Which of the crystals of 5 elements has the wanted band gap

There are 12 crystals of 5 elements to choose from. We want one with a band gap of 2.26 eV, give or take 0.09 eV. We calculate one candidate at a time with PBEsol+U in VASP. The table below lists the mean nearest-neighbour distance of each candidate. These values come from earlier calculations.

| candidate | structure | mean nearest-neighbour distance (Å) |
|---|---|---|
| LaCu2BiSe2O2 | P4mm | 2.4001 |
| ZrHfTiGeO8 | P222 | 1.9060 |
| MgZnSiGeP4 | I-4 | 2.3119 |
| BaSrZnTeO6 | F-43m | 2.1282 |
| Mg2ZnHgTe2S2 | Fmm2 | 2.4756 |
| Mg2ZnHgTe3S | Cm | 2.5107 |
| ZnAl2Ga2CdO8 | Imm2 | 1.9485 |
| Mg2ZnHgTeS3 | Cm | 2.4136 |
| MgZnSi2Sb2As2 | C2 | 2.4755 |
| ZnAlGa3CdO8 | R3m | 1.9616 |
| BaSrZrTiO6 | F-43m | 2.1667 |
| Li2ZnSiSe2S2 | C2 | 2.2614 |

For crystals of 5 elements, earlier results show that the mean nearest-neighbour distance and the band gap mostly move in opposite ways. So a larger mean nearest-neighbour distance points to a smaller band gap. I chose candidates with this in mind.

Our first candidate is ZnAl2Ga2CdO8, with a calculated band gap of 2.59 eV. Since the result is too high, we look for a larger mean nearest-neighbour distance. ZnAlGa3CdO8 has 1.9616 Å. Its result is 2.32 eV. This is within the tolerance. So this crystal is the one, found after two runs.